**Finding a target formation energy among crystals of four elements**

This section looks for a formation energy of -0.6093 eV/atom, within 0.1000 eV/atom, among 14 crystals of four elements. We compute the formation energy of each candidate separately, with r2SCAN in the unnamed code.

The table below gives the mean nearest-neighbour distance of every candidate. These values come from earlier calculations.

```
candidate    structure  mean nearest-neighbour distance (Å)
TiV2WO10        Pmn2_1                                 1.74
AlGaIn2O6        P-6m2                                 1.96
La2ZnAg2Sn          Pc                                 2.83
Ba2NbRuO6       P4/mmm                                 2.16
Mn2Fe4CoPt      P4/mmm                                 2.51
NaScZn4P4         P2/m                                 2.45
CaTi2PbO6       P4/mmm                                 2.09
TaAl5CuW        P4/mmm                                 2.67
Ba2CaSn3O9       P-3m1                                 2.21
Al2Ga5InN8       P-42m                                 1.93
NaScZn4N4         P2/m                                 2.07
Ti3Nb3SiGe2      P-62m                                 2.60
La2Al3BiO9       P-3m1                                 2.04
CsCa2Nb3O10     P4/mmm                                 2.07
```

The choice follows a trend seen in earlier results for crystals of four elements. Those with a larger mean nearest-neighbour distance mostly have a higher formation energy.

CaTi2PbO6 is calculated first. It gives -2.9538 eV/atom. The value falls short of the target. A larger mean nearest-neighbour distance is called for. TaAl5CuW has 2.67 Å and gives -0.1852 eV/atom. A linear estimate from the last two results points to a mean nearest-neighbour distance near 2.58 Å. The closest remaining candidate is Ti3Nb3SiGe2 (2.60 Å). Its result is -0.6689 eV/atom. The crystal matches the target within the tolerance. The search ends.